For CdSe (wurtzite), we are looking for the biaxial strain in the (10-10) plane that gives a strain normal to the plane of -0.87 % within 0.10 %. Each run is a Stillinger-Weber calculation in LAMMPS 22 Jul 2025. We can carry out the calculations at -2, -1, +1 and +2 %, and at no other settings.

We started at -1 % and got 0.66 %. Our current value is too high, and a crystal that is stretched in a plane usually gets thinner across it. That tells us which side to search, so the next setting was +2 %, giving -1.29 %. A straight line through the last two runs reaches the target at about +1.4 %. The nearest setting we can use is +1 %, which gives -0.64 %. We have run out of settings to try. +1 % and +2 % sit next to each other and their results straddle -0.87 %, but neither is close enough. The better of the two is +1 %, giving -0.64 %. A linear estimate places the target near +1.4 %.